We search 11 films with (001) faces for one with an electron affinity of 1.566 eV within 0.100 eV, calculating the electron affinity with PBEsol in GPAW 26.7.0 for one candidate at a time.

For each candidate, the mean nearest-neighbour distance is known from earlier calculations and appears in the table below.

| candidate | crystal structure | film | mean nearest-neighbour distance (Å) |
|---|---|---|---|
| ZrTiO4(001) | C2/m | 14.4 Å | 1.92 |
| BaMoS4(001) | I4_1/a | 8.1 Å | 2.34 |
| BaBr2(001) | Pnma | 9.9 Å | 3.18 |
| Zr3Se2O4(001) | – | 8 Å, Se at the surface | 2.17 |
| RbBr(001) | rock salt | 13.6 Å | 3.40 |
| SnPbF4(001) | – | 8 Å, Sn at the surface | 2.27 |
| SnF2(001) | P4_12_12 | 10.2 Å | 2.09 |
| MgO(001) | rock salt | 10.5 Å | 2.10 |
| GeSnO4(001) | P-42_1m | 6.1 Å | 1.83 |
| NaCl(001) | – | 14 Å, Na at the surface | 2.78 |
| Na3AlP2(001) | Ibam | 9.0 Å | 2.58 |

The choice follows a trend from earlier results for films with (001) faces: those with a larger mean nearest-neighbour distance mostly show a smaller electron affinity.

The first candidate, ZrTiO4(001), gives 3.676 eV.

To bring the value down, we select Na3AlP2(001), whose mean nearest-neighbour distance of 2.58 Å is larger, and obtain 2.946 eV.

Being above the target, this points to a crystal with a larger mean nearest-neighbour distance, and BaBr2(001), at 3.18 Å, yields 1.963 eV.

The value exceeds the target, and we choose RbBr(001), whose mean nearest-neighbour distance is larger at 3.40 Å. It gives 1.607 eV.

This crystal is the one sought, and the search ends.